Question: at which pressure does the minimum direct gap of LiScF4 (R-3m) reach 6.017 eV, within 0.005 eV? I answer it with PBE calculations in Quantum ESPRESSO. The settings available to me are 0, 2.5, 5 and 7.5 GPa, and no others.

I start at 5 GPa, which gives 5.986 eV. Too low. With a single run I cannot tell the direction, so I make a second run at 2.5 GPa, which gives 6.020 eV. This is close enough to 6.017 eV, and the search ends. For exactly 6.017 eV, interpolation between the runs gives a setting of about 2.72 GPa.